### A crystal of required ionisation energy, sought among sheets that contain tellurium

Which of 12 sheets that contain tellurium has an ionisation energy of 4.742 eV, within 0.040 eV? The ionisation energy is calculated for one candidate at a time with PBE+D3(BJ) in the unnamed code. The following table gives, for each candidate, the band gap as found in earlier calculations.

```
candidate            form  band gap (eV)
As2Te3           2 layers           0.56
Bi4Te3S3         2 layers           0.60
Sb2TeSeS     single layer           0.93
Bi2Sb4Te9        2 layers           0.46
AlGaTe2          2 layers           1.33
Bi4Sb2Te9    single layer           0.86
ScSbTe3          3 layers           0.29
Ga3Te2Se         2 layers           1.30
MnBi2Te4         2 layers           0.46
BiSb3Te4Se2  single layer           0.72
GaTeCl           3 layers           2.18
Bi2Te3           2 layers           0.57
```

Earlier results for sheets that contain tellurium show that those with a larger band gap mostly have a higher ionisation energy. This guides the choice of candidate. The search begins with Bi4Sb2Te9, which gives 5.114 eV. With the result above the target, Bi2Sb4Te9 follows, having a band gap of 0.46 eV, which is smaller. Its result is 4.765 eV. That result is within the tolerance, and this crystal is therefore the one sought.